The pressure is sought at which the volume per atom of Mo2C (Pbcn) comes to 11.85 Å³, within 0.02 Å³. The volume per atom is calculated with PBEsol in the unnamed plane-wave code. Given: calculations can be carried out at -2, -1, 0, 0.3, 0.7, 1.5, 3, 5, 7.5 and 10 GPa and at no intermediate or further setting.

First run, at 0 GPa: 12.20 Å³. The value so far is too high. Since pressure lowers the volume per atom, the next setting is 3 GPa, on the side this indicates. It gives 12.08 Å³.

Continuing in the same direction, to 5 GPa: 12.01 Å³. Estimate (straight line, last two runs): 9.57 GPa. Available setting closest to it: 10 GPa, with 11.84 Å³. This is within the tolerance, and the search ends.